I want to find, among 10 tantalum-doped crystals, one with a substitution energy of 1.025 eV, within 0.080 eV. I compute the candidates one after another with PET-OMat-S in UPET.

Known values of the change in volume per atom, from earlier calculations, for each candidate:

| candidate | crystal structure | defect | change in volume (%) |
|---|---|---|---|
| HfTiC2 | R-3m | Ta-doped, cell of 28 atoms | 0.592 |
| Ba2TiNbO6 | P4/mmm | Ta-doped, cell of 40 atoms | 0.943 |
| TiSi2C3 | P3m1 | Ta-doped, cell of 48 atoms | 0.359 |
| Zr2AlRh4Pb | R-3m | Ta-doped, cell of 32 atoms | -0.304 |
| Zr3GeO8 | I-42m | Ta-doped, cell of 24 atoms | -1.231 |
| TiNbAl5Cu | P4/mmm | Ta-doped, cell of 32 atoms | 0.073 |
| ThSc3As4 | Pm-3m | Ta-doped, cell of 32 atoms | -4.031 |
| Zr2HfN3 | P-3m1 | Ta-doped, cell of 24 atoms | -1.104 |
| ScNbO4 | Pmc2_1 | Ta-doped, cell of 24 atoms | -0.364 |
| HfSi | Pnma | Ta-doped, cell of 32 atoms | -0.747 |

Earlier results for tantalum-doped crystals show that those with a larger change in volume per atom mostly have a lower substitution energy. I use this to guide the choice of the next candidate.

For the first candidate, Ta-doped HfTiC2, the result is -0.315 eV. The last value is too low. I continue with Ta-doped Zr3GeO8, whose change in volume per atom of -1.231 % is smaller, and get 2.524 eV. Drawing a straight line through the last two results gives a change in volume per atom of about -0.268 % for the target. Of those left, Ta-doped Zr2AlRh4Pb is closest, at -0.304 %. The result is 1.009 eV. That matches the target of 1.025 eV within the tolerance, and I stop after three runs.